Among 9 crystals that contain palladium, which one reaches a minimum optical phonon frequency of 128.13 cm⁻¹, within 3.00 cm⁻¹? Calculations with PBE in SIESTA go through them one at a time.

For every candidate, earlier calculations provide the volume per atom, listed below.

\begin{tabular}{lrr}
\hline
candidate & structure & volume per atom (Å³) \\
\hline
FePd & P4/mmm & 13.899 \\
LiMgPdSn & F-43m & 17.520 \\
Rb2PdCl4 & P4/mmm & 32.465 \\
Au2PdPbO4 & I-4m2 & 14.598 \\
Mg2AgPd & P4/mmm & 17.538 \\
LaPd3 & Cu3Au type & 18.924 \\
NiPdSi2 & P4mm & 13.159 \\
Cu2PdSn & F-43m & 15.471 \\
In4CuPd & I422 & 20.900 \\
\hline
\end{tabular}

Earlier results for crystals that contain palladium show that those with a larger volume per atom mostly have a lower minimum optical phonon frequency, which helps guide the choice.

1. First up is FePd, which gives 173.42 cm⁻¹.
2. Too high, so the next pick has a larger volume per atom. That is In4CuPd, at 20.900 Å³, and it comes out at 72.60 cm⁻¹.
3. Using a linear estimate, a volume per atom of about 17.044 Å³ should hit the target. The best match left is LiMgPdSn, with 17.520 Å³, and its result is 121.94 cm⁻¹.
4. Below target. Next is Cu2PdSn, chosen for its smaller volume per atom (15.471 Å³), and it gives 126.39 cm⁻¹.

This crystal fits the target, and the search ends here.